# Finding the strain along [0001] under uniaxial stress that gives ZnS (R3m) a target band gap

Question: at which strain along [0001] under uniaxial stress does the band gap of ZnS (R3m) reach 2.068 eV, within 0.009 eV? Calculations with PBEsol in Quantum ESPRESSO answer it. Calculations can be done at -1.5, -0.75, 0, +0.75 and +1.5 % and at no other settings.

The first run, at 0 %, gives 2.130 eV. The result is too high. To find the direction, a second run is made at +0.75 %, which gives 2.086 eV. The last step moved toward the target but fell short, so the next run is at +1.5 %, further on. It gives 2.039 eV. No setting meets the target 2.068 eV. The neighbouring settings +0.75 % and +1.5 % bracket it without either result falling within tolerance, and +0.75 % comes closest with 2.086 eV. Linear interpolation between them puts the target near +1.04 %.

For reference, here are all runs described above, in the order they were made:

```
strain (%)  band gap (eV)
0                   2.130
0.75                2.086
1.5                 2.039
```